# How the share of Si replaced by Ge controls the mean nearest-neighbour distance of Si4PbC5 (R3m)

The target is a mean nearest-neighbour distance of 1.90 Å for Si4PbC5 (R3m), with a tolerance of 0.01 Å. The setting to be varied is the share of Si replaced by Ge. All runs use PBEsol in the unnamed plane-wave code. Runs are possible at 0, 25, 50, 75 and 100 %, and at no other setting.

We begin at 50 %. The result is 1.95 Å.
So far the value is too high. To learn which way to go, we calculate at 100 % as well. This gives 1.99 Å.
The direction was wrong. We reverse and try 25 %, which yields 1.92 Å.
The last two runs define a straight line. It meets the target at roughly 4 %. The closest setting available is 0 %, with a result of 1.90 Å.
This lies within the tolerance of the target, so the search ends.